# Finding a crystal with a given maximum zone-centre phonon frequency without LO shift among crystals of space group P4/mmm

We seek, among 12 crystals of space group P4/mmm, a crystal with a maximum zone-centre phonon frequency without LO shift of 490.6 cm⁻¹. A deviation of 20.0 cm⁻¹ is accepted. Each candidate is calculated separately with MACE-MPA-0, using MACE. Earlier calculations give the mean nearest-neighbour distance for every candidate. The following table lists them.

| candidate | mean nearest-neighbour distance (Å) |
|---|---|
| Sr2NbBiSe6 | 2.82 |
| Ti2AlBiO6 | 2.13 |
| Ba4CaSn5O15 | 2.24 |
| Sc2BiIO4 | 2.22 |
| BaCaCd2O4 | 2.34 |
| Ti2MnCo | 2.56 |
| VFe3N | 2.05 |
| AlCoCu2 | 2.50 |
| Mn3Zn4W | 2.61 |
| Ba2ZrTiO6 | 2.21 |
| BaCaPb2O6 | 2.31 |
| TiCdTeO2 | 2.28 |

Among crystals of space group P4/mmm, a larger mean nearest-neighbour distance mostly goes with a lower maximum zone-centre phonon frequency without LO shift. We use this to guide the search.

The first candidate is BaCaPb2O6. Its maximum zone-centre phonon frequency without LO shift comes out as 672.7 cm⁻¹.

The result lies above the target. We therefore turn to a crystal with a larger mean nearest-neighbour distance: AlCoCu2, at 2.50 Å. Its value is 275.6 cm⁻¹.

A straight line through the last two results puts the target at a mean nearest-neighbour distance of about 2.40 Å. Of the remaining candidates, BaCaCd2O4 comes nearest, at 2.34 Å. It gives 509.8 cm⁻¹.

The search is complete after three runs. This is the crystal sought.